# Finding the strain along [001] under uniaxial stress that gives Y2FeCo3B4 (C222) a chosen density

Here the strain along [001] under uniaxial stress serves as the setting to be tuned. The goal is a density of 6.50 g/cm³ for Y2FeCo3B4 (C222), within 0.01 g/cm³, as calculated with PET-OMAD-S in UPET. Each calculation must use one of the settings 0, +1.2, +2.4 and +3.6 %. Settings outside this list are not available.

At 0 %, the result is 6.54 g/cm³. The value obtained so far was too high. It is known that stretching a crystal usually lowers its density. The next run therefore used +2.4 %, on the side this points to. It gave 6.46 g/cm³. A linear estimate puts the target at roughly +1.2 %. The nearest setting, +1.2 %, gives 6.50 g/cm³. The result meets the target of 6.50 g/cm³ within the tolerance. No further run is needed, and the search ends after three runs.